The aim here is to find the biaxial strain in the (110) plane at which KLaSn2O6 (P4/mmm) has a volume per atom of 13.445 Å³, within 0.030 Å³. The volume per atom was calculated with r2SCAN+rVV10 in the unnamed plane-wave code. The setting can take only the values -1, 0, +1 and +2 %, and no other values were available for the calculations.

At 0 %, the first calculation yields 13.271 Å³. Our value is too low. We know that stretching a crystal usually gives it more volume, so the next setting to try is +1 %, and it yields 13.441 Å³. This is within the tolerance, so the search is complete.